Target: a lattice parameter a of 5.55 Å for LuS (rock salt), within 0.01 Å, to be reached by adjusting the share of S replaced by Se. Runs use PBEsol in the unnamed code. We can run at 0, 25, 50, 75 and 100 %, nothing in between.

Starting at 0 %: 5.31 Å. Since the first run was at the end of the range and already came out too low, the search can move in one direction only. 50 % gives 5.43 Å. By a straight line through the last two points, the target lies at about 100 %. The run at 100 %, the closest setting available, gives 5.55 Å. Close enough to 5.55 Å, and the search stops here.